A band gap of 1.780 eV, within 0.009 eV, is targeted for MgZnSe2 (R3m) by varying the biaxial strain in the (0001) plane. All runs were made in GPAW with PW91. All structures were relaxed with LDA before these calculations were carried out. Only a fixed set of settings can be used for the runs, namely -0.75, 0, +0.75 and +1.5 %.

At -0.75 %, a value of 1.799 eV is obtained.
0 % was taken next, giving 1.775 eV. This follows because the first run, made at an extreme setting, was too high, so only settings on one side were left.
The result is close enough to the target of 1.780 eV, and two runs were needed in total.
An interpolation between the calculated points places exactly 1.780 eV at roughly -0.156 %.